## Strain along [100] under uniaxial stress as a control on the volume per atom of Si3Ge2SnN8 (C2/m)

The task is to find the strain along [100] under uniaxial stress at which Si3Ge2SnN8 (C2/m) has a volume per atom of 10.093 Å³, to within 0.010 Å³. The calculations use PET-OMat-S in UPET. The calculations can be set up for the following settings and no others: 0, +1.2, +2.4 and +3.6 %.

We start at 0 % and obtain 9.857 Å³. So far the result is too low. We know that stretching a crystal usually gives it more volume. This points to +2.4 % as the next setting, which gives 10.011 Å³. Fitting a straight line to the last two results puts the target near +3.7 %. The run at +3.6 %, the nearest setting, gives 10.088 Å³. This falls within the tolerance. The search is complete after three runs.